Among 9 crystals of space group P3_121, one with a band gap of 5.318 eV within 0.200 eV is searched for. Each candidate is calculated in turn with r2SCAN using VASP. Prior to these calculations, the structures had been relaxed with PBEsol.

Known values of the mean atomic mass for all candidates are as follows.

```
candidate  mean atomic mass (u)
BPO4                         18
BeF2                         16
InAsO4                       42
HgSe                        140
InPO4                        35
GaPO4                        27
BaZnO2                       59
AlPO4                        20
Al2O3                        20
```

In choosing among the candidates, use is made of the observation that, for crystals of space group P3_121, a higher mean atomic mass mostly goes with a smaller band gap.

1. The first candidate is BaZnO2, with a band gap of 2.881 eV.
2. This is too low, so a crystal with a lower mean atomic mass is taken next: GaPO4, with 27 u. It gives 5.308 eV.

GaPO4 meets the target of 5.318 eV with 5.308 eV, after two runs.